Searching crystals of space group P4/mmm for a wanted density

Our aim was to find a candidate among 9 crystals of space group P4/mmm with a density within 0.200 g/cm³ of 4.897 g/cm³. The calculations were done one crystal at a time in VASP with PBE. The table below lists the mean atomic mass of each candidate, which we already know.

| candidate | mean atomic mass (u) |
|---|---|
| BaSc2C2 | 50 |
| Ta2Si4B | 69 |
| SrTiC | 49 |
| Ta2SiI2 | 129 |
| HfS4 | 61 |
| Ru | 101 |
| NaCdF4 | 35 |
| GaBiO4 | 57 |
| Ca2TeSe | 72 |

Earlier results for crystals of space group P4/mmm show that those with a higher mean atomic mass mostly have a higher density. We used this to guide which candidate to try. The first candidate is NaCdF4, and its density comes out as 3.009 g/cm³. This is lower than we want, so we went to HfS4, whose mean atomic mass of 61 u is higher. We get 4.967 g/cm³. HfS4 gives 4.967 g/cm³, which meets the target. Altogether this took two runs.